This entry tracks a search over strain along [0001] under uniaxial stress for Ni4CuAgSn2 (R-3m). The target is a mean nearest-neighbour distance of 2.576 Å within 0.001 Å, and each run uses PET-OMat-S in UPET 0.3.1. Available settings for the runs: 0, +0.75, +1.5 and +2.25 %, and no others.

The search starts at 0 %, which gives 2.565 Å. Result too low at this point. It is known that stretching a crystal usually moves its atoms apart. Following that, +1.5 % was tried and gave 2.586 Å.

Drawing a straight line through the two latest results puts the target at about +0.79 %, so +0.75 % is used as the nearest available setting. Result: 2.576 Å. That is within tolerance, so the search stops here.